## MgZnSe2 (P6_3mc): reaching a set mean nearest-neighbour distance by adjusting biaxial strain in the (0001) plane

This part concerns MgZnSe2 (P6_3mc). Using PET-MAD-S 1.6 calculations in UPET, I search for the biaxial strain in the (0001) plane at which its mean nearest-neighbour distance is 2.5119 Å, give or take 0.0020 Å. Runs are possible only at 0, +1.2, +2.4 and +3.6 %, so the answer has to come from these settings.

My first calculation was at +3.6 %. The result is 2.5169 Å. The value so far was too high. Since stretching a crystal usually moves its atoms apart, I moved to +2.4 %, on the side this points to, and obtained 2.5074 Å. I end this search without a setting that fits. The results for the neighbouring settings +2.4 % and +3.6 % lie on either side of 2.5119 Å, yet both fall outside the tolerance. I report +2.4 % as the closest, with 2.5074 Å, and note that a straight line between the two results would reach the target at about +3.0 %.